Using GPAW with PBEsol, we searched for the strain along [100] under uniaxial stress that brought the volume per atom of Fe5Ni2Pt3 (P4/mmm) to 12.597 Å³, within a tolerance of 0.007 Å³. Only the settings -0.75, 0, +0.75 and +1.5 % were available for the calculations.

At 0 %, the initial run resulted in 12.513 Å³. The value obtained so far was too low. Since stretching a crystal usually gives it more volume, the search moved to +0.75 %, which gave 12.559 Å³. Drawing a straight line through the last two points gave an estimate of about +1.37 %. The nearest available setting was +1.5 %, which gave 12.600 Å³. The result was accordingly accepted as matching the target of 12.597 Å³, and the search was stopped.